## Finding the biaxial strain in the (001) plane that gives SiGe (zinc blende) a chosen density

The density of SiGe (zinc blende) is to reach 3.89 g/cm³ within 0.01 g/cm³. The biaxial strain in the (001) plane needed is found by calculations with r2SCAN in the unnamed plane-wave code. Of all settings, only -1, -0.5, 0, +0.5 and +1 % can be used for runs.

First run at 0 % gives 3.92 g/cm³.

It is known that stretching a crystal usually lowers its density. With the value too high, this favours +0.5 %, which gives 3.90 g/cm³. The search is complete after two runs, as this result lies within tolerance.